## Selection from crystals that contain tungsten on the basis of density of states near the Fermi level

The aim was to find which of 9 crystals that contain tungsten has a density of states near the Fermi level of 0.420 states/eV per atom to within 0.030 states/eV per atom. Candidates were calculated one after another with VASP at the r2SCAN level.

Earlier calculations provide the mean nearest-neighbour distance for every candidate. These values are given below.

```
candidate           mean nearest-neighbour distance (Å)
AlW7 (Cmmm)                                      2.7218
HfNbW2Mo4 (P4/mmm)                               2.7682
Ta2NbW2C5 (C2/m)                                 2.1793
HfWMo2N4 (P3m1)                                  2.1909
W2MoC3 (P-6m2)                                   2.1999
Pt2WMo (Pmm2)                                    2.7366
CoW (Pmma)                                       2.5772
WSiGe (Cm)                                       2.6194
Ti2W3 (Fmmm)                                     2.7316
```

Candidates were selected with the help of earlier results for crystals that contain tungsten, which show that a larger mean nearest-neighbour distance mostly coincides with a higher density of states near the Fermi level.

For WSiGe, the first candidate, the density of states near the Fermi level was calculated as 0.108 states/eV per atom. This result is too low, so a crystal with a larger mean nearest-neighbour distance was chosen next: HfNbW2Mo4, whose mean nearest-neighbour distance is 2.7682 Å. It gave 0.561 states/eV per atom. According to a linear estimate, the target corresponded to a mean nearest-neighbour distance of about 2.7219 Å. The next candidate was AlW7 (2.7218 Å), which gave 0.407 states/eV per atom. This crystal is therefore the one that was sought, and the search was ended.